Using LDA in Quantum ESPRESSO 7.5, I looked for the biaxial strain in the (100) plane at which the density of YSc2N3 (P4/mmm) equals 4.982 g/cm³ to within 0.010 g/cm³. The settings available to me were limited to -1.5, -0.75, 0, +0.75 and +1.5 %.

I started at 0 % and got 5.094 g/cm³. So far the value was too high. It is well established that stretching a crystal usually lowers its density, so the next setting to try was +0.75 %, and it gave 5.036 g/cm³. The linear estimate from the last two runs is about +1.45 %. The nearest setting I can use is +1.5 %, which gives 4.980 g/cm³. This falls within the tolerance, and I stopped there.

For completeness, here are all the runs described above, in the order I made them.

```
strain (%)  density (g/cm³)
0                     5.094
0.75                  5.036
1.5                   4.980
```